## Matching a wanted minimum direct gap within a set of sheets that contain tellurium

To find a crystal with a minimum direct gap of 0.893 eV, within 0.030 eV, among 9 sheets that contain tellurium, we calculate the minimum direct gap of the candidates one by one, with LDA in SIESTA 5.4.2.

The table below gives the mean nearest-neighbour distance of the candidates, as found in earlier calculations.

```
candidate                     form  mean nearest-neighbour distance (Å)
GaInTeSe              single layer                                 2.60
BiSbTe3                   3 layers                                 3.06
Sc2TeSe2              single layer                                 2.66
CdPbTe2                   2 layers                                 2.84
Bi2TeSe2      parallel, Se over Te                                 2.94
InBiTe3               single layer                                 2.98
BiTeCl                    3 layers                                 2.95
SnBiSbTe4  turned 180°, Te over Bi                                 3.06
BiSbTe2Se                 2 layers                                 2.96
```

We are guided by earlier results for sheets that contain tellurium, in which those with a larger mean nearest-neighbour distance mostly show a smaller minimum direct gap.

Our first choice is Sc2TeSe2. The result is 1.291 eV. That is too high, so we turn to a crystal with a larger mean nearest-neighbour distance: Bi2TeSe2, whose mean nearest-neighbour distance is 2.94 Å. It gives 0.664 eV. From a linear estimate based on the last two results, the target lies at a mean nearest-neighbour distance of about 2.84 Å. The nearest remaining candidate, CdPbTe2 with 2.84 Å, gives 0.873 eV. This is the crystal we were looking for, and the search ends here.